Question: which pressure brings the density of Na2Au2TeSe (P4mm) to 7.87 g/cm³, within 0.01 g/cm³? We use r2SCAN calculations in the unnamed code to find out. Pick the setting from this list: 0, 0.5, 1 and 1.5 GPa. Other values cannot be run.

At 0 GPa, the first run gives 7.68 g/cm³.

The current value is too low. Because pressure raises the density, the next setting is 1 GPa. This run gives 7.87 g/cm³.

This is close enough to 7.87 g/cm³. We stop after two runs.